To see where the lattice parameter a of BP (wurtzite) comes to 3.15 Å within 0.01 Å, I varied the pressure and calculated each case with PBEsol in Quantum ESPRESSO. The settings available to me are 0, 4, 8 and 16 GPa, and nothing in between.

At 16 GPa, the first result was 3.09 Å. The last result was too low, and since pressure usually shortens the lattice parameters, 4 GPa was the sensible next setting. That run gave 3.16 Å. This is close enough to 3.15 Å, and the search ended with that run. From an interpolation between the runs, I'd put the point of exactly 3.15 Å at roughly 5.71 GPa.